# Crystals of space group P4/mmm that contain sulfur screened by lattice parameter a

Task: among 8 crystals of space group P4/mmm that contain sulfur, find one whose lattice parameter a is 3.873 Å, within 0.010 Å. The lattice parameter a comes from revTPSS calculations in VASP, done one at a time. The known mean atomic masses of the candidates are listed below.

\begin{tabular}{lr}
\hline
candidate & mean atomic mass (u) \\
\hline
Sn2SeS & 87.1 \\
Hg4TeSe2S & 140.0 \\
Pb2SeS & 131.4 \\
LiSbS2 & 48.2 \\
Mg2TeS & 52.1 \\
Sn4Se3S & 93.0 \\
Ge2SeS & 64.1 \\
Ge4Se3S & 69.9 \\
\hline
\end{tabular}

In crystals of space group P4/mmm that contain sulfur, as earlier results show, the lattice parameter a mostly rises with the mean atomic mass: a higher mean atomic mass goes with a larger lattice parameter a. This guides the search.

The first candidate is Sn4Se3S. Its lattice parameter a comes out as 4.189 Å.

That is too high, so the next candidate has a lower mean atomic mass: Mg2TeS, with 52.1 u. It gives 3.987 Å.

Too high. The search moves to a lower mean atomic mass and takes LiSbS2 (48.2 u). Its result is 3.877 Å.

The target of 3.873 Å is met by LiSbS2, at 3.877 Å. That took three runs.